# Finding the pressure that gives TaMo7 (C2/m) a target lattice parameter c

We ask at which pressure the lattice parameter c of TaMo7 (C2/m) reaches 5.4883 Å, within 0.0050 Å. We answer this with r2SCAN calculations in VASP. Calculations are available only at 0, 4, 8 and 16 GPa.

We start at 16 GPa. This gives 5.3878 Å. The current result is too low. It is known that pressure usually shortens the lattice parameters. This points to 4 GPa, which yields 5.4615 Å. A linear estimate from the last two runs points to about -0.4 GPa. We run the closest available setting, 0 GPa. This yields 5.4887 Å. This agrees with the target within the tolerance, and the search ends.

The following table records each run in the sequence in which it was carried out.

```json
[
  {"pressure (GPa)": 16, "c (Å)": 5.3878},
  {"pressure (GPa)": 4, "c (Å)": 5.4615},
  {"pressure (GPa)": 0, "c (Å)": 5.4887}
]
```